# Screening films with (110) faces for a wanted electron affinity

Question: which of 14 films with (110) faces has an electron affinity of 4.29 eV, within 0.10 eV? The electron affinity is calculated for one candidate at a time, with PBE+D3(BJ) in Quantum ESPRESSO. All calculations start from structures relaxed with PBE. Known band gap values for the candidates, from earlier calculations:

| candidate | crystal structure | film | band gap (eV) |
|---|---|---|---|
| Sn2H(110) | – | 9 Å, H-capped, H at the surface | 0.3 |
| Mg2SO(110) | P4/mmm | 19.4 Å | 3.1 |
| SnO2(110) | I-42d | 10.3 Å | 1.7 |
| SiC(110) | zinc blende | 6.2 Å, H-capped | 2.5 |
| NaCl(110) | rock salt | 8.1 Å | 4.3 |
| Na2Ag4Te3(110) | – | 8 Å, Ag at the surface | 0.3 |
| MgO(110) | rock salt | 7.5 Å | 1.9 |
| Na2Te(110) | – | 8 Å, Na at the surface | 1.8 |
| Ge6Sb2N4O3(110) | – | 9 Å, Sb at the surface | 0.4 |
| CdO(110) | zinc blende | 3.6 Å | 1.1 |
| Ge2N2O(110) | – | 9 Å, N at the surface | 1.7 |
| K4Na2Te3(110) | – | 8 Å, K at the surface | 1.8 |
| RbNaHI(110) | P4mm | 9.2 Å | 3.1 |
| Na2Li4Te3(110) | – | 8 Å, Li at the surface | 2.1 |

Guide for the choice: in earlier results for films with (110) faces, a larger band gap mostly comes with a smaller electron affinity.

Starting with Na2Te(110), the electron affinity comes out at 2.71 eV. The result lies below the target. The next candidate therefore has a smaller band gap: Ge6Sb2N4O3(110), at 0.4 eV, which gives 4.38 eV. Match found. The search ends with this crystal.